Biaxial strain in the (0001) plane needed to reach a target mean nearest-neighbour distance for C (P6_3/mmc)

At which biaxial strain in the (0001) plane does the mean nearest-neighbour distance of C (P6_3/mmc) reach 1.5146 Å, within 0.0020 Å? Calculations with SCC-DFTB in DFTB+ 25.1 answer this. Runs are possible only at -2, -1, 0, +1 and +2 %.

Starting at 0 % yields 1.5392 Å. So far the result is too high. Because stretching a crystal usually moves its atoms apart, the search turns to -1 %. The run there gives 1.5267 Å. From the last two results, a straight line suggests roughly -2.0 %. The nearest choice is -2 %, which gives 1.5147 Å. This falls within the tolerance, so the search for 1.5146 Å ends with three runs.